The question is at which biaxial strain in the (001) plane the volume per atom of Y2CdS4 (spinel) comes to 24.747 Å³, within 0.010 Å³. It is settled by PBEsol calculations run in VASP. Runs are possible only at -0.5, 0, +0.5 and +1 %.

A first calculation at 0 % yields 24.658 Å³. Next run: +1 %, chosen because the value is too low and stretching a crystal usually gives it more volume. It gives 24.821 Å³.

A straight line through the last two runs reaches the target at about +0.55 %. The nearest available setting is +0.5 %, which gives 24.743 Å³. The search ends with this run, as the result lies within the tolerance.